Finding the biaxial strain in the (110) plane at which BaTe (rock salt) reaches a target longitudinal speed of sound

At which biaxial strain in the (110) plane does the longitudinal speed of sound of BaTe (rock salt) come to 3.31 km/s, within 0.01 km/s? Calculations with PBEsol, run in Quantum ESPRESSO, are used to settle this. No runs can be made between the listed settings, which are -2, -1, 0, +1 and +2 %.

The initial run is made at 0 % and returns 3.27 km/s. Because the result is too low and one run cannot tell which way to go, -2 % is tried as a second setting, giving 3.35 km/s. Drawing a straight line through the two most recent results puts the target near -1.0 %, so the next run uses the closest available setting, -1 %, and obtains 3.31 km/s. The run at -1 % gives 3.31 km/s, which meets the target of 3.31 km/s. In total, three runs were needed.